The search covers 9 crystals of space group R3 that contain nitrogen and looks for a volume per atom of 11.77 Å³ within 0.20 Å³. Each candidate is calculated in turn with SevenNet-l3i5 in SevenNet. The mean atomic mass is available for all candidates beforehand:

```
candidate  mean atomic mass (u)
Y2AlN3                       41
Si3Ge3N8                     30
ScAl5N6                      22
GaIn5N6                      61
Al5GaN6                      24
Al5InN6                      28
Hf3Si3N8                     52
Si3Pb3N8                     58
Zr3Si3N8                     34
```

Earlier results for crystals of space group R3 that contain nitrogen indicate that those with a higher mean atomic mass mostly have a larger volume per atom, and the search uses this.

1. The first candidate is Al5GaN6, with a volume per atom of 10.80 Å³.
2. This is too low, so the next candidate has a higher mean atomic mass: Si3Ge3N8, with 30 u. It gives 10.65 Å³.
3. The step to Si3Ge3N8 led away from the target, which shows that mean atomic mass is only a rough guide. The search proceeds. Since the value is too low, the next candidate is Zr3Si3N8, whose mean atomic mass is higher (34 u). Result: 11.91 Å³.

With this crystal the target 11.77 Å³ is met, and the search ends after three runs.